At what pressure does the volume per atom of Ti2MoN3 (Immm) reach 9.567 Å³, to within 0.020 Å³? In this example we answer that question with PBE calculations in CP2K 2026.2. We are limited to a fixed set of settings here, namely 0, 4, 8 and 12 GPa, so no other values can be chosen.

We begin at 4 GPa, which gives 9.678 Å³. With the value currently too high, we can use the fact that pressure lowers the volume per atom. This points us to 12 GPa, which gives 9.444 Å³. If we draw a straight line through the last two results, it meets the target at roughly 7.8 GPa. We therefore run at 8 GPa, the closest available setting, and get 9.557 Å³. This is within the tolerance, so the search ends here.